Among 8 films with (001) faces, one with an ionisation energy within 0.10 eV of 5.79 eV is sought. Calculations are performed with PBEsol in GPAW for a single candidate at a time.

Earlier calculations provide the band gap for every candidate, as given in the following table.

```
candidate     crystal structure                     film  band gap (eV)
Ta3N5(001)                    –  10 Å, Ta at the surface            1.2
Ca3AsN(001)                Pnma                    6.7 Å            0.6
CsRbCl2(001)                  –  14 Å, Rb at the surface            4.6
KBrO4(001)               I4_1/a                   13.0 Å            3.1
Zn3SbP5(001)                  –  14 Å, Sb at the surface            1.2
K3SbS4(001)               I-43m                   15.3 Å            2.1
MgSe(001)             rock salt                   13.6 Å            1.8
CaBr2(001)                 Pnnm                    8.6 Å            4.5
```

Since earlier results for films with (001) faces show a higher ionisation energy mostly where the band gap is larger, the candidates are chosen with this in view.

1. For KBrO4(001), the first candidate, the ionisation energy comes out as 7.60 eV.
2. This is too high, so a crystal with a smaller band gap is taken next. The choice is Ta3N5(001), with a band gap of 1.2 eV, and it gives 4.77 eV.
3. Drawing a straight line through the two most recent results, one expects the target at a band gap of roughly 1.9 eV. Among those left, MgSe(001) (1.8 eV) is nearest, and its result is 5.31 eV.
4. A linear estimate from the two latest results gives a band gap of approximately 2.3 eV. Of the candidates not yet calculated, K3SbS4(001) lies nearest at 2.1 eV, and it yields 5.81 eV.

It is thus the crystal that was sought, and the search ends here.